**A wanted maximum gap near the Fermi level among indium-doped crystals that contain sulfur**

Target: a maximum gap near the Fermi level of 0.355 eV, within 0.040 eV. Candidates: 13 indium-doped crystals that contain sulfur. I calculate them one by one with PBEsol, in the unnamed plane-wave code.

Each candidate's change in volume per atom, taken from earlier calculations, is shown below.

| candidate | crystal structure | defect | change in volume (%) |
|---|---|---|---|
| AgGaS2 | I-42d | In-doped, cell of 32 atoms | 1.6 |
| SrSnS3 | Pnma | In-doped, cell of 40 atoms | 0.0 |
| CuSbS2 | Pnma | In-doped, cell of 32 atoms | −0.2 |
| CaHgSO | P6_3mc | In-doped, +1.6% biaxial strain in the (0001) plane, cell of 32 atoms | 0.1 |
| AlAg2BS4 | I-4 | In-doped, cell of 40 atoms | 4.0 |
| BeCd3Se2S2 | Cmm2 | In-doped, cell of 32 atoms | 4.3 |
| BeAg2SnS4 | I-4 | In-doped, cell of 32 atoms | −0.1 |
| MgCdSeS | P3m1 | In-doped, cell of 36 atoms | 1.1 |
| ZnCu2GeS4 | Pmn2_1 | In-doped, cell of 32 atoms | 1.7 |
| Mg2Zn4Te3S3 | Cm | In-doped, cell of 36 atoms | 2.3 |
| Zn3CdSe2S2 | Cm | In-doped, +2.4% biaxial strain in the (11-20) plane, cell of 32 atoms | 1.5 |
| CdS | R3m | In-doped, −0.75% biaxial strain in the (111) plane, cell of 32 atoms | 0.8 |
| Zn2CdHgSe2S2 | Pm | In-doped, cell of 32 atoms | 0.9 |

Among indium-doped crystals that contain sulfur, a larger change in volume per atom has mostly gone with a larger maximum gap near the Fermi level in earlier results. This guides my choice. I begin with In-doped BeAg2SnS4 and get a maximum gap near the Fermi level of 0.883 eV. That is above the target. Next is In-doped CuSbS2, with a smaller change in volume per atom of −0.2 %. Result: 0.374 eV. This is the crystal I was looking for.